# Screening crystals of three elements for a target transverse speed of sound

Which of 9 crystals of three elements has a transverse speed of sound of 6.4 km/s, within 0.1 km/s? The transverse speed of sound is calculated for one candidate at a time with HSE06 in the unnamed plane-wave code.

Known values of mean atomic mass for the candidates are listed in the following table.

| candidate | structure | mean atomic mass (u) |
|---|---|---|
| Al4Ni3Rh | P4/mmm | 48 |
| BaAsF | Cmcm | 77 |
| NbAl5Ni2 | I4/mmm | 43 |
| Co2IrSn3 | Cmmm | 111 |
| ScAl3N4 | P-43m | 23 |
| AlWN2 | P3m1 | 60 |
| V3MoN4 | P-6m2 | 38 |
| Zn2Ni6C | Fm-3m | 55 |
| TaCrN | P4/nmm | 82 |

For crystals of three elements, previous results indicate that the transverse speed of sound is mostly lower where the mean atomic mass is higher. The choice of candidates is guided accordingly.

The first result, for Co2IrSn3, is 2.8 km/s.

Since the value falls short of the target, the next candidate has a lower mean atomic mass. This is V3MoN4 (38 u), which yields 6.4 km/s.

This is the crystal that was sought, and the search ends here.